Calculations with PET-OMat-S in UPET are used to find the strain along [1-100] under uniaxial stress at which the mean nearest-neighbour distance of Si3N4 (P6_3/m) is 1.7466 Å, within 0.0004 Å. The set of settings at which runs are possible is limited to -1, 0, +1 and +2 %.

At 0 %, the first calculation yields 1.7442 Å. The current value is too low. It is known that stretching a crystal usually moves its atoms apart. The search therefore moves to +1 %, which yields 1.7468 Å. Since this is within the tolerance, the search terminates here, having required two runs. If the runs are interpolated, exactly 1.7466 Å is reached at roughly +0.92 %.